Matching a required longitudinal speed of sound within crystals of space group P-62m that contain phosphorus

Goal: pick, from 8 crystals of space group P-62m that contain phosphorus, a crystal with a longitudinal speed of sound of 7.0 km/s within 0.1 km/s. The longitudinal speed of sound comes from PBEsol runs in VASP, one candidate at a time.

We have the mean atomic mass for all candidates in advance, as listed here.

```
candidate	mean atomic mass (u)
Ca3Ag3As2P	69.41
LiRuP	46.33
NaCaP	31.35
CaLiP	26.00
NaSrP	47.19
BaNaP	63.76
SrP	59.30
CaCuP	44.87
```

Within crystals of space group P-62m that contain phosphorus, a higher mean atomic mass mostly means a lower longitudinal speed of sound, as earlier results show. This trend steers the selection.

Starting with NaCaP, we obtain 6.2 km/s. Too low. The next choice is CaLiP, with a lower mean atomic mass of 26.00 u, and it returns 7.0 km/s. This crystal fits the target of 7.0 km/s, and the search stops here.